The aim was to find the pressure at which the volume per atom of TiWS4 (Imma) reached 15.971 Å³, within 0.100 Å³. This was answered with PBEsol calculations in CP2K. Only the settings 0, 5, 10, 15 and 20 GPa were available for the runs.

At 15 GPa, the first run gave 15.291 Å³. Because pressure lowers the volume per atom and the value so far was too low, the setting 10 GPa was tried next. It gave 15.904 Å³. This was close enough to 15.971 Å³, and the search was closed after two runs.